## Setting strain along [11-20] under uniaxial stress to obtain a target Fermi velocity for HfBe2 (P6/mmm)

This search looked for the strain along [11-20] under uniaxial stress that brought the Fermi velocity of HfBe2 (P6/mmm) to 6.998 ×10⁵ m/s, with a tolerance of 0.009 ×10⁵ m/s, using HSE06 in VASP. The set of settings at which runs could be made was restricted to 0, +0.75, +1.5 and +2.25 %.

The search began at 0 %, which gave 7.047 ×10⁵ m/s. A value that was too high came from the first run, which had used the setting at the end of the range. The search therefore continued with +0.75 % on the only side left, and this run gave 7.024 ×10⁵ m/s. The last two runs, joined by a straight line, pointed to about +1.60 %. At +1.5 %, the closest available setting, the result was 6.978 ×10⁵ m/s. The workflow stopped without success. Neither +0.75 % nor +1.5 %, adjacent among the available settings, gave a result within the tolerance, although the target of 6.998 ×10⁵ m/s lay between them. +1.5 % was the closer, giving 6.978 ×10⁵ m/s. A linear estimate put the matching setting at about +1.17 %.